Among 11 crystals that contain cadmium, the search is for a crystal with a maximum atomic spin moment of 2.5 μB, allowing 0.2 μB. Each candidate's maximum atomic spin moment is computed in turn with PBE in the unnamed plane-wave code. Each candidate's mean nearest-neighbour distance is known from earlier work of this kind and is shown in the following table.

```
candidate          mean nearest-neighbour distance (Å)
VCrCd2Pt2 (Cm)                                    2.66
HfCdCu2O4 (P-3m1)                                 1.91
CdCu3O4 (P3m1)                                    1.98
CrCd2NiPt2 (R3m)                                  2.65
ZnCdCu2F8 (I422)                                  1.99
Li2Mn3CdO8 (R-3m)                                 1.92
MnCrCd2Pt2 (Cm)                                   2.70
MnCdTe2 (R3m)                                     2.77
CdFeO2 (I4_122)                                   2.00
MnCdTe2 (I-42d)                                   2.77
CdCuF4 (I4/mcm)                                   2.00
```

Earlier results for crystals that contain cadmium show that those with a larger mean nearest-neighbour distance mostly also have a larger maximum atomic spin moment, and this guides the choice among the candidates.

The search starts with CrCd2NiPt2, which gives 3.3 μB. The last result lies above the target, which points to a crystal with a smaller mean nearest-neighbour distance. CdFeO2, at 2.00 Å, produces 2.4 μB. This crystal is therefore the one sought, and the search ends here.